**Band gap of CdSe (wurtzite) as a function of share of Se replaced by S**

Task: find the share of Se replaced by S at which CdSe (wurtzite) has a band gap of 1.039 eV, give or take 0.020 eV. Each run uses PBEsol in the unnamed code. Only a fixed set of settings is allowed: 0, 16.7, 50, 83.3 and 100 %.

The first run is at 0 %. It gives 0.539 eV. Starting at an extreme setting gave a value that was too low. Only one direction is now open. The next run uses 16.7 % and returns 0.610 eV. The change was in the right direction but too small. At 83.3 %, further along, we get 0.980 eV. A straight line through the last two runs reaches the target at about 94 %. The nearest setting available is 100 %. It gives 1.092 eV. The target of 1.039 eV lies between the results for 83.3 % and 100 %. These are neighbouring settings. Neither result is within the tolerance. The closest is 100 %, at 1.092 eV. A straight line between the two reaches the target at about 92 %.

Here are all the runs from this section, listed in the order they were made.

| share replaced (%) | band gap (eV) |
|---|---|
| 0 | 0.539 |
| 16.7 | 0.610 |
| 83.3 | 0.980 |
| 100 | 1.092 |